Finding the thickness of a film with (110) faces that gives CdS (zinc blende) the electron affinity we want

Here is how I looked for the thickness of a film with (110) faces that brings the electron affinity of CdS (zinc blende) to 4.739 eV, within 0.020 eV. All runs used LDA in GPAW 26.7.0 with local orbitals. All structures had been relaxed beforehand with PBEsol. Runs are possible at 6.2, 8.3, 10.3 and 12.4 Å and at no setting in between.

I started at 6.2 Å, which gave 4.437 eV.

Because the starting run was at the edge of the settings and fell short, the candidates narrowed to one side. Running 8.3 Å gave 4.667 eV.

Right direction, not far enough. Going on to 10.3 Å gave 4.736 eV.

This lands close enough to the target of 4.739 eV, and the search ended after three runs.